Among 11 crystals of space group P-6m2, a crystal with a mean nearest-neighbour distance of 2.6299 Å, within 0.0200 Å, was sought by calculating the mean nearest-neighbour distance of one candidate after another with OFR2 in VASP.

Each candidate's mean atomic mass, which is known in advance, appears in the following table.

| candidate | mean atomic mass (u) |
|---|---|
| Nb5C2N3 | 53.06 |
| Al2SbAs | 62.66 |
| AlGaAg2O4 | 47.06 |
| CuRu5 | 94.82 |
| Ca2Cu2AsP | 52.19 |
| PtRu5 | 116.74 |
| Al2AsP | 39.96 |
| Ti5C2N3 | 30.54 |
| Zr5C2N3 | 52.22 |
| AlRu5 | 88.72 |
| NiRu5 | 94.01 |

The choice was guided by earlier results for crystals of space group P-6m2, in which a higher mean atomic mass usually accompanied a larger mean nearest-neighbour distance. The initial candidate, Nb5C2N3, has a calculated mean nearest-neighbour distance of 2.2276 Å. Too low a value calls for a higher mean atomic mass, so CuRu5, with 94.82 u, follows and gives 2.6050 Å. The value being too low, the search turns to PtRu5, which has a higher mean atomic mass (116.74 u). Its calculated value is 2.6191 Å. Its result meets the target of 2.6299 Å within the tolerance, which identifies it as the crystal sought.